A crystal with a refractive index of 2.06, to within 0.04, is to be found among 9 crystals of four elements. Each candidate is calculated in turn with r2SCAN+D3(BJ)-ATM in the unnamed plane-wave code. Listed below, for each candidate, is the band gap as obtained in earlier calculations.

| candidate | band gap (eV) |
|---|---|
| TaCuAg2Te4 (P-42m) | 1.3 |
| Mg4SiSnO8 (F-43m) | 4.0 |
| AlGaCu2O4 (R-3m) | 1.7 |
| SrCaTi2O6 (R3) | 4.1 |
| Sr2ZrTiO6 (I4/m) | 3.1 |
| BaSrZr2O6 (I-42m) | 4.1 |
| ZnCdC2O6 (R-3) | 4.0 |
| Zr2TiZn3N6 (P31m) | 2.0 |
| Ba3TaNbO8 (R3m) | 5.3 |

The choice was guided by earlier results for crystals of four elements, in which the refractive index is mostly lower where the band gap is larger.

1. The first candidate is Ba3TaNbO8, and its refractive index comes out as 1.88.
2. Since the value is too low, a candidate with a smaller band gap is chosen. SrCaTi2O6 (4.1 eV) gives 2.09.

The target of 2.06 is matched within the tolerance by this crystal, and the search was closed after two runs.